## Target Young's modulus search across crystals of space group P4/mmm

We search 12 crystals of space group P4/mmm for one with a Young's modulus of 253 GPa, give or take 7 GPa, running MACE-MPA-0 in MACE for one candidate at a time.

For each candidate, the volume per atom is already known from earlier calculations. The table collects these values.

| candidate | volume per atom (Å³) |
|---|---|
| CrAlNi6 | 11.179 |
| Mn6Zn2SeC | 14.341 |
| Ba2Hf3PbO9 | 14.709 |
| CdHgS2 | 21.494 |
| KLaTi2O6 | 12.205 |
| YGaN2 | 12.825 |
| Li2IBr | 24.553 |
| NiPt | 13.393 |
| Fe2NiCuPt4 | 13.878 |
| Ba2VSbO6 | 14.048 |
| Mg4As2S | 22.223 |
| Li5ZrAs2N | 15.150 |

Within crystals of space group P4/mmm, earlier results show that a larger volume per atom mostly means a lower Young's modulus. The search relies on this rule for these crystals only. The calculation for Li5ZrAs2N, our first pick, gives 101 GPa. The result lies below the target. Next is CrAlNi6, whose volume per atom is smaller (11.179 Å³), and it yields 253 GPa. The result meets the target of 253 GPa, so this crystal is the answer.